At which biaxial strain in the (111) plane does K2NaAlF6 (Fm-3m) have a band gap of 8.93 eV, within 0.01 eV? To be answered by HSE06@PBE calculations in GPAW. Input structures: relaxed with PBE. Runs are available only at -0.75, 0, +0.75 and +1.5 %.

At −0.75 %: 9.14 eV.

Result of the first run is above the target. That run already sat at the limit of the range, so the search can only move one way. +0.75 % gives 9.01 eV.

A line through the last two results gives about +1.67 %. Nearest setting is +1.5 %, result 8.93 eV.

The result is close enough to 8.93 eV. Search ends.